### A survey of crystals of space group P4/mmm in pursuit of a target maximum zone-centre phonon frequency without LO shift

Which of 12 crystals of space group P4/mmm has a maximum zone-centre phonon frequency without LO shift of 644.27 cm⁻¹, within 10.00 cm⁻¹? The maximum zone-centre phonon frequency without LO shift is calculated with MACE-MPA-0 in MACE, one candidate at a time.

The candidates are listed below together with their mean atomic mass, which is known beforehand.

```
candidate,mean atomic mass (u)
Ba2RuPbO6,67.89
Ca2LiGaO4,27.60
LaGa5Co,78.07
BaHfTi2O6,50.75
Ca2TiSiO6,25.21
Ba2NbCoO6,52.25
Ba3Ti2TaO9,55.51
Zn2Cd2SO3,54.45
La2AlBiO6,60.98
SrEuTi2O6,43.13
NbWSiC,79.21
Ca2ScTaO6,40.21
```

Among crystals of space group P4/mmm, previous calculations indicate that a higher mean atomic mass usually goes with a lower maximum zone-centre phonon frequency without LO shift. This trend informs which candidate to examine next. Calculated first, LaGa5Co has a maximum zone-centre phonon frequency without LO shift of 217.38 cm⁻¹. Too low, then. Moving to a lower mean atomic mass leads to Ca2LiGaO4 (27.60 u), for which the calculation returns 560.18 cm⁻¹. With the value below the target, Ca2TiSiO6 is chosen for its lower mean atomic mass of 25.21 u. Its result is 824.49 cm⁻¹. No crystal emerged from this search. According to the results and the rule that steered it, the crystal in question ought to have a mean atomic mass of between 25.21 u and 27.60 u, but none of the candidates still untried lies there. The nearest value, 560.18 cm⁻¹, belonged to Ca2LiGaO4.